The aim was to find the strain along [0001] under uniaxial stress for which SrMg2As2 (P-3m1) has a minimum direct gap of 1.600 eV, to a tolerance of 0.010 eV. Calculations were carried out with vdW-DF-cx in Quantum ESPRESSO. The geometries were taken from earlier relaxations performed with PBEsol. Runs are available at 0, +1.5, +3 and +4.5 % and at no other settings.

The first run was performed at +3 % and gave 1.491 eV. The value is too low, and one point alone does not indicate the direction of the trend. A second run at +4.5 % gave 1.372 eV. A linear estimate based on the last two runs places the target near +1.6 %. We therefore calculated at +1.5 %, the closest available setting, and obtained 1.598 eV. The result is within the tolerance, and no further runs were needed. In total the search took three runs.